Question: which biaxial strain in the (0001) plane gives CdHgTeS (P3m1) a density of 6.603 g/cm³, to within 0.006 g/cm³? Runs with Quantum ESPRESSO 7.5 at the PBEsol level settle it. We can run at -1.5, -1, -0.5 and 0 % and at no other setting.

A first calculation at -0.5 % yields 6.641 g/cm³. With the value too high and given that stretching a crystal usually lowers its density, the search continues at 0 %: 6.601 g/cm³.

The result is within tolerance, which ends the search after two runs. Interpolation between the runs gives about -0.025 % for exactly 6.603 g/cm³.